Using PW91 in PySCF 2.15.1, I went through 10 crystals that contain arsenic one at a time to find one with a band gap of 0.7 eV, allowing 0.1 eV. The crystal structures had been relaxed with PBEsol before these calculations.

Here is the mean atomic mass for each candidate, which was known beforehand.

```
candidate           mean atomic mass (u)
Ga3SbAs2 (P3m1)                     80.1
BAs (zinc blende)                   42.9
Tl3AsS3 (R3m)                      112.0
SiPbAs2 (R3m)                       96.3
In6SbAs2P3 (P-4m2)                  87.8
In3SbAs2 (P3m1)                    102.7
Al3SbAs2 (P3m1)                     58.8
AlB3As4 (P-43m)                     44.9
GaAl3As4 (P-43m)                    56.3
CdAs2O6 (P-31m)                     39.8
```

Among crystals that contain arsenic, earlier results showed mean atomic mass and band gap mostly moving in opposite directions: a higher mean atomic mass usually meant a smaller band gap. This guided the choice.

First I calculated BAs. Its band gap was 1.3 eV.

Since the value was too high, I went for Al3SbAs2, with a higher mean atomic mass of 58.8 u. It came out at 0.7 eV.

The result was within the tolerance, so the search among the crystals ended here after two runs.